Among 9 crystals of space group F-43m that contain fluorine, we looked for a transverse speed of sound of 1.49 km/s to within 0.06 km/s, calculating one candidate at a time with PBE in VASP 6.6.1. From earlier calculations we had the following values of mean nearest-neighbour distance for the candidates.

| candidate | mean nearest-neighbour distance (Å) |
|---|---|
| KAgSnF6 | 2.18 |
| KAgSiF6 | 1.94 |
| KNaGeF6 | 2.01 |
| KAgGeF6 | 2.04 |
| CsKGaAgF6 | 2.23 |
| Li4FeF7 | 1.86 |
| CsRbGeF6 | 2.14 |
| Sc2ZnN2F2 | 2.07 |
| MgSc4ZnN4F4 | 2.06 |

Earlier results had shown that, for crystals of space group F-43m that contain fluorine, the mean nearest-neighbour distance and transverse speed of sound mostly move in opposite directions, a larger mean nearest-neighbour distance going with a lower transverse speed of sound. This informed the choice.

First calculated was Li4FeF7, with a transverse speed of sound of 2.63 km/s. The value was above the target. We moved to a larger mean nearest-neighbour distance and took KAgGeF6 (2.04 Å), which gave 1.65 km/s. The last two results, on a straight line, pointed to a mean nearest-neighbour distance of about 2.07 Å. Among those left, Sc2ZnN2F2 (2.07 Å) was nearest. Its result was 3.08 km/s. Against the rule of thumb, Sc2ZnN2F2 took the result further from the target. The mean nearest-neighbour distance alone did not decide it, and we continued. Since the result was too high, we chose CsKGaAgF6, with a larger mean nearest-neighbour distance (2.23 Å). Its result was 1.46 km/s. So this was the crystal in question, found after four runs.